Crystals that contain lanthanum: matching a target band gap

Which of 13 crystals that contain lanthanum has a band gap of 3.372 eV, within 0.100 eV? Each candidate is calculated in turn. The calculations use LDA (VWN) in FLEUR. Before these calculations, the structures had been relaxed with PBE.

The mean atomic mass needs no calculation here. The known values are listed below.

| candidate | mean atomic mass (u) |
|---|---|
| La2CdP2Te (P-6m2) | 97 |
| LaZnSbO (P4/nmm) | 86 |
| LaTaO4 (P-4m2) | 64 |
| La2YS3 (Immm) | 77 |
| LaLu2ScO6 (P3m1) | 63 |
| LaZnSbSe (P4/nmm) | 101 |
| La2MgCu2 (P4/mbm) | 86 |
| La2ScAlO6 (P4/mmm) | 45 |
| La2ScInO6 (P2_1/c) | 53 |
| LaAgSO (P4/nmm) | 74 |
| La2TiZnO6 (R-3) | 49 |
| La2InCu2 (P4/mbm) | 104 |
| LaY (R-3m) | 114 |

Among crystals that contain lanthanum, a higher mean atomic mass mostly goes with a smaller band gap. Earlier results show this. The choice of candidate follows from it.

First candidate: La2CdP2Te. The calculation gives 1.068 eV.

Too low. The next pick is LaLu2ScO6, whose mean atomic mass is lower, at 63 u. The result is 3.397 eV.

The match is found. The search ends here, after two runs.